At what thickness of a film with (100) faces does the electron affinity of BSbO4 (I-4) reach 4.22 eV, within 0.04 eV? Calculations with LDA in CP2K answer this. Only 4.8, 7.2, 9.6 and 12 Å are open to calculation.

We start at 7.2 Å and get 4.04 eV. The result lies below the target. Which way to move is not yet clear, so a second run follows at 4.8 Å. It gives 3.17 eV. The last step went the wrong way. So we try 9.6 Å, on the other side, and get 4.23 eV. That is within the tolerance, so no further run is needed. Total: three runs.

Below is every run so far, listed in order of execution.

```
thickness (Å),electron affinity (eV)
7.2,4.04
4.8,3.17
9.6,4.23
```